### Selecting from crystals of space group R3m by minimum direct gap

The minimum direct gap is to be 3.31 eV, within 0.10 eV, for one of 15 crystals of space group R3m. Candidates are calculated singly with HSE06, using VASP 6.6.1. All structures were first relaxed using PBEsol.

The table gives the known mean atomic mass of each candidate.

| candidate | mean atomic mass (u) |
|---|---|
| AlBN2 | 16 |
| TiCdAs2 | 78 |
| AlIn3Sb4 | 107 |
| YAl2InN4 | 39 |
| Sn4TeS7 | 69 |
| GaBAs2 | 58 |
| Si4SnC5 | 29 |
| ZnHgSe2 | 106 |
| Li3VTe3S | 61 |
| ZnGaTlO4 | 58 |
| Al4InP5 | 38 |
| ZnHgS2 | 83 |
| Tl3SbSe3 | 139 |
| ScGaHgO4 | 54 |
| Ga2In2AsP3 | 67 |

In earlier results for crystals of space group R3m, the mean atomic mass and minimum direct gap mostly move in opposite directions, a higher mean atomic mass going with a smaller minimum direct gap. This shapes the choice.

The first candidate is ZnGaTlO4. Its minimum direct gap comes out at 1.93 eV. Since the value falls short of the target, we choose a lower mean atomic mass: AlBN2 (16 u), which gives 5.32 eV. A linear estimate from the last two results gives a mean atomic mass of roughly 41 u. The closest remaining candidate is YAl2InN4, at 39 u, which gives 3.05 eV. A straight line through the last two results puts the target at a mean atomic mass of about 36 u. Of those left, Al4InP5 is nearest (38 u) and gives 2.85 eV. The result for Al4InP5 moved away from the target, against the rule of thumb, so the mean atomic mass is not all that counts. The search continues. Since the value falls short of the target, we choose a lower mean atomic mass: Si4SnC5 (29 u), which gives 3.38 eV. The result agrees with the target of 3.31 eV within the tolerance, so this is the crystal sought.